**Search over strain along [001] under uniaxial stress for a target maximum zone-centre phonon frequency without LO shift in Pb2SeS (P4/mmm)**

This search looks for the strain along [001] under uniaxial stress that brings the maximum zone-centre phonon frequency without LO shift of Pb2SeS (P4/mmm) to 86.9 cm⁻¹ within 0.1 cm⁻¹. All runs use TPSS in VASP 6.6.1. Only the settings 0, +1, +2 and +3 % were available for the runs.

Starting at 0 %, the calculation gives 94.9 cm⁻¹.

A value above the target came from the very first run, which used an extreme setting. Only the settings on the opposite side are left, and +1 % is tried next, giving 87.2 cm⁻¹.

That step was in the right direction yet too small. Going further, to +2 %, gives 87.1 cm⁻¹.

The last step went the right way but not far enough, so the next run is at +3 %, further on. It gives 86.8 cm⁻¹.

This is within the tolerance, and the search ends after four runs.